This section searches 12 crystals that contain copper for a crystal with a formation energy of −0.940 eV/atom, to within 0.040 eV/atom. Each candidate in turn is calculated in GPAW with PBEsol. Earlier calculations give the mean nearest-neighbour distance of each candidate, as listed in the following table.

```
candidate          mean nearest-neighbour distance (Å)
CsCu2Cl3 (Cmcm)                                   2.49
Cu2HgSnS4 (I-42m)                                 2.34
In2Cu3Ge (Amm2)                                   2.62
InCu2Sn (P4/mmm)                                  2.84
CuAgSn2 (P-3m1)                                   2.66
CuPd5As2P2 (Fmm2)                                 2.37
AlCuAg (P3m1)                                     2.60
GaCuSeS (Cc)                                      2.31
CuAgCl2 (P3m1)                                    2.33
BaCu2Bi2O8 (R-3)                                  2.08
MnCu3 (Pmmm)                                      2.54
Cu3BiSe4 (C2/m)                                   2.50
```

Previous results for crystals that contain copper indicate that a larger mean nearest-neighbour distance mostly comes with a higher formation energy. Candidates are chosen with this in mind.

We begin with AlCuAg, which gives −0.035 eV/atom. The result lies above the target. The next candidate therefore has a smaller mean nearest-neighbour distance, namely BaCu2Bi2O8 at 2.08 Å, and gives −0.922 eV/atom. With this result inside the tolerance, the search among the crystals stops here.